**Finding a crystal with a given linear thermal expansion coefficient at 300 K among crystals with the rock-salt structure**

The task is to find, among 14 crystals with the rock-salt structure, a crystal whose linear thermal expansion coefficient at 300 K is 11.67 ×10⁻⁶/K within 1.00 ×10⁻⁶/K. We use PET-OMAD-S in UPET and calculate one candidate after the other. We start from the Debye temperature of each candidate, which earlier calculations provide. The values are collected below.

```
candidate,elastic Debye temperature (K)
TiB,579.62
CaO,650.23
BaTe,165.01
CaSe,322.84
PbSe,175.37
BaSe,203.33
NaI,156.68
NaCl,311.13
CsF,170.17
TlBr,102.25
NaBr,216.18
BaO,301.15
MgO,928.40
NaF,475.89
```

Earlier results for crystals with the rock-salt structure show that those with a higher Debye temperature mostly have a smaller linear thermal expansion coefficient at 300 K. We use this to guide the choice. We start with NaF. Its linear thermal expansion coefficient at 300 K is 35.09 ×10⁻⁶/K. The value is too high, so we choose MgO, which has a higher Debye temperature of 928.40 K. The calculation gives 10.96 ×10⁻⁶/K. The result is within the tolerance, and this crystal is the one the search was after.